Among 14 crystals that contain hafnium, the aim is to find a crystal with a formation energy of -2.906 eV/atom, within 0.100 eV/atom. The calculations use PBEsol in GPAW 26.7.0 and treat one candidate at a time.

For every candidate, the mean atomic mass is known in advance. The values are as follows.

```
candidate,structure,mean atomic mass (u)
HfTiV2Si8,Amm2,46
Hf2SiGeO8,I-4,49
HfTaWC,P-6m2,139
HfNbSi2C4,P3m1,47
ZrHf4TiN6,C2/m,78
HfTiO4,I4_1/amd,48
Y4HfGe3O14,R-3m,44
HfTi3O8,P2,38
HfZn2SnO6,R3,52
HfPtGe2,Pmn2_1,130
Hf4Zn3SnO12,Im-3,61
HfGeN2,P4/mmm,70
HfTi2Pb3O9,P4/mmm,69
Y4HfTi2SnO14,C2/m,44
```

Earlier results for crystals that contain hafnium show that those with a higher mean atomic mass mostly have a higher formation energy. This guides the choice of the next candidate.

The first result is that of HfGeN2: -0.653 eV/atom.

The result lies above the target. The next candidate therefore has a lower mean atomic mass: Y4HfGe3O14, at 44 u, which gives -2.950 eV/atom.

With this, the search has found the crystal it was looking for after two runs.